Among 10 crystals of space group Cm that contain phosphorus, I searched for one with a band gap of 0.575 eV, to within 0.070 eV, calculating candidates one by one with LAK in VASP. The geometries come from an earlier relaxation with r2SCAN.

The candidates and their mean atomic masses, which are already known:

\begin{tabular}{lr}
\hline
candidate & mean atomic mass (u) \\
\hline
Al5SbAs3P & 51 \\
Ga5SbAs3P & 73 \\
AlGa2In2As4P & 73 \\
In5SbAs3P & 95 \\
Al2In4Sb3P3 & 81 \\
Ta3Nb3As5P & 102 \\
AlGaInAsP2 & 58 \\
Al5InP6 & 36 \\
AlGa3InAs4P & 68 \\
TaWMoP3 & 92 \\
\hline
\end{tabular}

The choice is guided by earlier results for crystals of space group Cm that contain phosphorus, where a higher mean atomic mass has mostly come with a smaller band gap.

1. For AlGaInAsP2, the first candidate, I get 1.818 eV.
2. To bring the value down I go to a higher mean atomic mass: TaWMoP3 at 92 u gives 0.000 eV.
3. Going by a straight line through the last two results, the target lies near a mean atomic mass of 81 u. The closest remaining candidate is Al2In4Sb3P3, at 81 u, which gives 0.560 eV.

I stopped here, since this crystal fits the target of 0.575 eV.